## Selection from crystals that contain tungsten on the basis of density

We require a crystal, from 14 crystals that contain tungsten, whose density is 10.25 g/cm³ (tolerance 0.40 g/cm³). Each candidate is calculated in turn with SevenNet 0.13.0 at the SevenNet-0 level.

Each candidate's mean atomic mass is known in advance, as shown here.

<table>
<tr><th>candidate</th><th>mean atomic mass (u)</th></tr>
<tr><td>AgW3 (Cmmm)</td><td>165</td></tr>
<tr><td>GaCuW2O8 (P2)</td><td>52</td></tr>
<tr><td>W2MoSi6 (C2/m)</td><td>70</td></tr>
<tr><td>ZrHfW2N4 (P-3m1)</td><td>87</td></tr>
<tr><td>LiLaW2O8 (I-4)</td><td>53</td></tr>
<tr><td>GaPt2W (Heusler)</td><td>161</td></tr>
<tr><td>CoW (WC type)</td><td>121</td></tr>
<tr><td>ZrTiW2C4 (C2/m)</td><td>69</td></tr>
<tr><td>Co5W (Amm2)</td><td>80</td></tr>
<tr><td>Re2W (Fmmm)</td><td>185</td></tr>
<tr><td>Hf2V2WMo (C2/m)</td><td>123</td></tr>
<tr><td>TiTaW2 (F-43m)</td><td>149</td></tr>
<tr><td>ReWO6 (P4/mmm)</td><td>58</td></tr>
<tr><td>Zr2TaWSi4 (Pm)</td><td>82</td></tr>
</table>

For crystals that contain tungsten, previous results indicate that the density is mostly higher where the mean atomic mass is higher. The choice of the next candidate follows this trend.

First candidate: Co5W, giving a density of 11.45 g/cm³. The value exceeds the target. We therefore moved to ZrTiW2C4, whose mean atomic mass is lower at 69 u, and obtained 10.47 g/cm³. That identifies the crystal sought. The search is complete after two runs.